Finding the isotropic strain that gives Ta (bcc) a chosen volume per atom

Here the isotropic strain serves as the setting to be tuned. The goal is a volume per atom of 17.8 Å³ for Ta (bcc), within 0.2 Å³, as calculated with PBEsol in the unnamed plane-wave code. Only the settings -5.09, -1.83, 0, +2.04, +2.91 and +3.24 % are accessible in the calculations.

The search begins at +3.24 %, which gives 19.4 Å³. The value obtained so far was too high. It is known that a stretched lattice has more volume per atom. The next run therefore used 0 %, on the side this points to. It gave 17.7 Å³. This result lies within the tolerance, so the search ends here. Between the runs, the value 17.8 Å³ is crossed at about +0.191 %, according to interpolation.